Which biaxial strain in the (0001) plane brings the density of GaAlN2 (P3m1) to 4.799 g/cm³, within 0.009 g/cm³? PBE calculations in VASP are made at several settings to find out. The available settings are limited to -2.4, -1.6, -0.8 and 0 %.

At -1.6 %, the first result is 4.739 g/cm³. So far the value was too low. The next setting, -2.4 %, lies on the side indicated by the fact that stretching a crystal usually lowers its density. Its result was 4.799 g/cm³. This lies within the tolerance of the target, so the search ends.